We seek the biaxial strain in the (0001) plane at which BaSr2Ti3O9 (P-3m1) has a minimum direct gap of 2.884 eV, to within 0.009 eV, and determine it with mBJ calculations in VASP. The structures used here are not relaxed with the present method but had been relaxed earlier with r2SCAN. Only a discrete set of settings can be examined here, namely 0, +0.8, +1.6 and +2.4 %.

Starting at 0 %, we find 2.980 eV.

The first run used a setting at one end of the available range, and its value came out too high. Only the settings on one side of it therefore remain, and the next is +1.6 %, which gives 2.881 eV.

That is within the tolerance, and the search stops here.

Exactly 2.884 eV would lie, by interpolation between the runs, at about +1.552 %.